## Finding the strain along [001] under uniaxial stress at which CsCdF3 (cubic perovskite) reaches a set band gap

Search over strain along [001] under uniaxial stress for CsCdF3 (cubic perovskite). Target band gap: 3.16 eV within 0.01 eV. Each run is a PBE calculation in ABINIT 10.8.3. Calculations can be done for 0, +1.2, +2.4 and +3.6 % and for no other settings.

The search starts at +1.2 %, which gives 3.20 eV. Above target. With one point the trend is unknown, so 0 % is tried next. Result: 3.24 eV.

Drawing a straight line through the two latest runs points to about +2.4 %. So the next run is at +2.4 %, which gives 3.16 eV. This is close enough. The search is complete after three runs.